Which of the crystals of four elements has the minimum direct gap we need

Among 9 crystals of four elements, the aim was to find one whose minimum direct gap is 2.010 eV, give or take 0.080 eV. Each candidate was calculated in turn with PBEsol, using VASP. The table below gives the volume per atom for each candidate, taken from earlier calculations.

<table>
<tr><th>candidate</th><th>volume per atom (Å³)</th></tr>
<tr><td>CaTi2PbO6 (R3m)</td><td>11.9</td></tr>
<tr><td>ZrHfPb2O6 (Pm)</td><td>14.3</td></tr>
<tr><td>PtSn3SeS7 (R3m)</td><td>23.0</td></tr>
<tr><td>KLiH2O2 (Pm)</td><td>12.5</td></tr>
<tr><td>Li2Ag2I2O (I4/mmm)</td><td>20.6</td></tr>
<tr><td>Cs2AgAuCl6 (I4/mmm)</td><td>28.4</td></tr>
<tr><td>MgHgW2O8 (P2)</td><td>12.0</td></tr>
<tr><td>GaIn3Cu4O8 (P-3m1)</td><td>13.0</td></tr>
<tr><td>Cs6CuAgO2 (P-6m2)</td><td>37.9</td></tr>
</table>

Within crystals of four elements, earlier results point to a smaller minimum direct gap for those with a larger volume per atom in most cases, so I used that as a guide. For Cs6CuAgO2, the first candidate, the minimum direct gap came out as 1.528 eV. With the result too low, I turned to Cs2AgAuCl6, which has a smaller volume per atom (28.4 Å³), and obtained 0.570 eV. So Cs2AgAuCl6 broke the rule of thumb by moving away from the target, and the volume per atom isn't all that matters. The search carries on from here. Since the result is below the target, I picked ZrHfPb2O6, whose volume per atom is smaller, at 14.3 Å³. It came out at 2.800 eV. Going by a straight line through the last two results, the target should lie at a volume per atom near 19.3 Å³. I chose Li2Ag2I2O (20.6 Å³), the closest of those not yet tried, and got 2.042 eV. So this is the crystal in question, and the search ended after four runs.